Determination of the biaxial strain in the (001) plane at which Na2Ti2Sb2O (I4/mmm) attains a specified density

The question considered is which biaxial strain in the (001) plane brings the density of Na2Ti2Sb2O (I4/mmm) to 4.60 g/cm³, with a tolerance of 0.01 g/cm³. It is answered by MACE-MPA-0 calculations in MACE. Calculations are available only at the following settings: -2.4, -1.2, 0, +1.2 and +2.4 %.

A first calculation at 0 % gives 4.65 g/cm³.

As stretching a crystal usually lowers its density, and the value obtained so far was too high, the search continued with +1.2 %. The result was 4.60 g/cm³.

This is within the tolerance, and the search ends here.